### The density of Os (hcp) as a function of pressure

The aim is to find the pressure that brings the density of Os (hcp) to 22.95 g/cm³ within 0.02 g/cm³, using r2SCAN calculations performed in GPAW 26.7.0. The available runs are restricted to the settings 0, 2.5, 5 and 7.5 GPa.

A first calculation at 7.5 GPa gives 23.07 g/cm³. The last value was too high. Because pressure raises the density, the search continued at 5 GPa, where the value is 22.94 g/cm³. The value is within the tolerance of the target, so the search stops here, after two runs in total. The setting for exactly 22.95 g/cm³, interpolated between the runs, is about 5.19 GPa.